## Searching among crystals that contain tungsten for a given density of states near the Fermi level

This search runs through 14 crystals that contain tungsten to find a density of states near the Fermi level of 0.96 states/eV per atom, allowing 0.03 states/eV per atom. Calculations with r2SCAN in GPAW are done for one crystal at a time. Earlier calculations give the mean nearest-neighbour distance for every candidate. The values are as follows.

```
candidate  structure  mean nearest-neighbour distance (Å)
WSiAs         P4/nmm                                 2.57
WMo             R-3m                                 2.72
Pd3Rh5W         Imm2                                 2.68
AlW2C       P6_3/mmc                                 2.29
AgW             Cmmm                                 2.68
Ta4WN5         P-6m2                                 2.21
NbW             R-3m                                 2.80
HfWN2          P-3m1                                 2.22
AlW           P4/mmm                                 2.71
HfW           P4/mmm                                 2.82
TaW             R-3m                                 2.83
ZrTiWSi6          P2                                 2.56
RuW           P4/nmm                                 2.70
K2ZrWO6       P4/mmm                                 2.13
```

In earlier results for crystals that contain tungsten, the mean nearest-neighbour distance and the density of states near the Fermi level mostly rise together: a larger mean nearest-neighbour distance comes with a higher density of states near the Fermi level. The search uses this. The search starts with Ta4WN5, which gives 0.22 states/eV per atom. To raise the value, a candidate with a larger mean nearest-neighbour distance is taken: WMo, at 2.72 Å. The result is 0.70 states/eV per atom. Since the value is too low, the search moves to a larger mean nearest-neighbour distance. TaW, with 2.83 Å, gives 0.99 states/eV per atom. The search is complete. This crystal is the one that was looked for.